Which of 13 crystals that contain aluminium has an elastic constant C44 of 105 GPa, within 4 GPa? The elastic constant C44 is calculated with PET-OMat-S in UPET, one candidate at a time. Previous calculations provide the formation energy for each candidate, shown in the table.

| candidate | structure | formation energy (eV/atom) |
|---|---|---|
| Al2SbAs | P-4m2 | -0.2840 |
| Mg6Zn2AlN | P4/mmm | 0.1817 |
| Ta2AlC | R3m | -0.5475 |
| Al2Co5Cu | P3m1 | -0.0684 |
| TiAlCoNi | P4mm | -0.5217 |
| Al2CoCu2 | R3m | -0.0083 |
| Y2ScAlN4 | R-3m | -1.5552 |
| AlPt | CsCl type | -0.9385 |
| AlGa4As5 | R3m | -0.3609 |
| AlGa5As2P4 | P3m1 | -0.2591 |
| AlGaIn2As4 | P3m1 | -0.2881 |
| Al2Ni2Cu3 | R3m | -0.1253 |
| AlNi3 | Cu3Au type | -0.4329 |

The formation energy serves as a guide here, since earlier results for crystals that contain aluminium show that a higher formation energy mostly comes with a lower elastic constant C44.

We start with AlPt and obtain 73 GPa.

Too low, so next comes a crystal with a lower formation energy: Y2ScAlN4, at -1.5552 eV/atom. It gives 106 GPa.

That is the crystal sought. Search complete after two runs.